The density of SrCaO4 (I422) depends on the strain along [001] under uniaxial stress. Which strain along [001] under uniaxial stress gives 4.15 g/cm³, within 0.01 g/cm³? CHGNet 0.3.0 calculations in the chgnet package are used to find out. Runs are available only at -1.5, 0, +1.5 and +3 %.

At −1.5 %, the first run gives 4.24 g/cm³.

The value is too high, and stretching a crystal usually lowers its density. So +1.5 % comes next. It gives 4.18 g/cm³.

A straight line through the two latest runs meets the target at about +3.0 %. At +3 %, the nearest setting, the run gives 4.15 g/cm³.

That is close enough to 4.15 g/cm³. Search done after three runs.